### Searching crystals of space group Amm2 that contain sulfur for a target mean nearest-neighbour distance

There are 12 crystals of space group Amm2 that contain sulfur to choose from. We want one with a mean nearest-neighbour distance of 2.43 Å, give or take 0.01 Å. Each candidate is calculated in turn with PET-OMat-S in UPET.

One property is known from the start: the mean atomic mass. The table lists it for every candidate.

| candidate | mean atomic mass (u) |
|---|---|
| MgZn2CdS4 | 49 |
| MnCd3S4 | 65 |
| In8Ge2Sb4SeS | 104 |
| HfTiPb2S6 | 83 |
| Ta2SiS | 106 |
| Cd3NiS4 | 66 |
| Cd2Hg2SeS3 | 100 |
| Cd4TeSe2S | 96 |
| Hf3P2Se2S | 98 |
| Li12Sc4SO11 | 17 |
| Na2LiS3 | 25 |
| CuBiS2 | 84 |

A rule of thumb guides the next pick. In earlier results for crystals of space group Amm2 that contain sulfur, those with a higher mean atomic mass mostly have a larger mean nearest-neighbour distance. We start with Hf3P2Se2S. The result is 2.59 Å. To bring the value down, we need a lower mean atomic mass. Cd3NiS4 has 66 u and gives 2.40 Å. To bring the value up, we need a higher mean atomic mass. HfTiPb2S6 has 83 u and gives 2.43 Å. So the search has found its crystal. It took three runs.